Of 12 crystals of space group C2/m, one is sought whose minimum direct gap is 0.702 eV, within 0.060 eV. Runs use r2SCAN in the unnamed code, one candidate after another. The formation energy of every candidate is already known from earlier calculations. The values are these.

| candidate | formation energy (eV/atom) |
|---|---|
| SrCaCd4Sb4 | -0.6183 |
| Ce3HfO8 | -3.6825 |
| Y2Sc3InN6 | -1.6940 |
| Y2Sc3GaN6 | -1.6881 |
| LiCu7O4 | -0.6639 |
| Hf2N2O | -2.3995 |
| Bi4AsIO4 | -0.9136 |
| GaInAg2O4 | -1.3048 |
| Y2Sc3AlN6 | -1.8493 |
| TiSi3O8 | -2.9256 |
| YSc8AlGa2N12 | -1.7028 |
| Mg6Te5Se | -1.0524 |

For crystals of space group C2/m, earlier results link a higher formation energy with a smaller minimum direct gap in most cases. That trend steers the choice of candidate.

The first candidate is GaInAg2O4, with a minimum direct gap of 1.278 eV. Too high. The next candidate should have a higher formation energy, so SrCaCd4Sb4 (-0.6183 eV/atom) is tried. It gives 0.483 eV. Linear estimate from the last two results: a formation energy of about -0.8074 eV/atom. The closest remaining candidate is Bi4AsIO4, at -0.9136 eV/atom. It gives 0.661 eV. That result meets the target of 0.702 eV, and the search stops after three runs.